**Which strain along [001] under uniaxial stress gives AgTe2Se (I4/mmm) the right density**

At which strain along [001] under uniaxial stress does AgTe2Se (I4/mmm) reach a density of 7.231 g/cm³, within 0.009 g/cm³? We answer that by running WC calculations in SIESTA. We can only run it at -4.5, -3, -1.5 and 0 %, so those are the settings to pick from.

At −3 %, the result is 7.288 g/cm³. The value so far is too high, and we know that stretching a crystal usually lowers its density. That points us to 0 %, which gives 7.172 g/cm³.

If you draw a straight line through the last two points, it reaches the target near −1.5 %. So we go to −1.5 %, the closest available, and get 7.227 g/cm³. This result meets the target within the tolerance, and with three runs made, we're finished.